We seek the biaxial strain in the (001) plane at which the band gap of TaNbO5 (P2_1/m) comes to 2.17 eV, within 0.01 eV. Each run is a calculation with PBE in VASP. Calculations can be run only at the settings -0.8, 0, +0.8 and +1.6 %.

We begin at +1.6 %. The result is 2.33 eV. With the first run at the edge of the range and its value too high, one side of the range is closed. The next run is at +0.8 %. Its value is 2.28 eV. A linear estimate from the last two runs puts the target near -0.96 %. We run at -0.8 %, the closest available setting, and obtain 2.17 eV. This lies within the tolerance. The search ends here.